# Which of the crystals of space group I-4m2 comes closest to the wanted minimum direct gap

Candidates from a set of 11 crystals of space group I-4m2 are calculated in turn, with WC in GPAW 26.7.0, until one has a minimum direct gap within 0.10 eV of 3.09 eV. The structures used here are those obtained by relaxation with r2SCAN. The table gives the known mean atomic mass for every candidate.

| candidate | mean atomic mass (u) |
|---|---|
| Lu2H2C | 72.79 |
| ScNbSiGeO8 | 30.55 |
| Al2GaSb3 | 81.49 |
| Sc2H2C | 20.79 |
| YNbSiGeO8 | 34.21 |
| LuNbSiGeO8 | 41.38 |
| Hf2SiSnO8 | 52.65 |
| Si5Sn | 43.19 |
| Al2GaP3 | 36.10 |
| Al2InSb3 | 89.01 |
| Sc2GeTe4 | 96.13 |

The choice is guided by earlier results for crystals of space group I-4m2. In these, a higher mean atomic mass mostly accompanies a smaller minimum direct gap. The search starts with Lu2H2C, which gives 1.43 eV. A value below the target calls for a lower mean atomic mass. The choice is LuNbSiGeO8, whose mean atomic mass is 41.38 u, and its result is 3.08 eV. The search is complete. This crystal is the one that was looked for.